# Step by step: choosing the thickness of a film with (10-10) faces for a wanted band gap in CdTe (wurtzite)

The task: find the thickness of a film with (10-10) faces at which CdTe (wurtzite) has a band gap of 1.116 eV, give or take 0.030 eV. Calculations with PBEsol, run in Quantum ESPRESSO 7.5, will answer it. For this question, the allowed settings are 4, 7.9, 11.9 and 15.8 Å. A run at any other setting is not possible.

The first calculation, at 7.9 Å, gives 1.375 eV. Too high so far. One run is not enough to tell the direction, so the next calculation is at 15.8 Å, giving 1.100 eV. That is within the tolerance of the target, so the search is finished.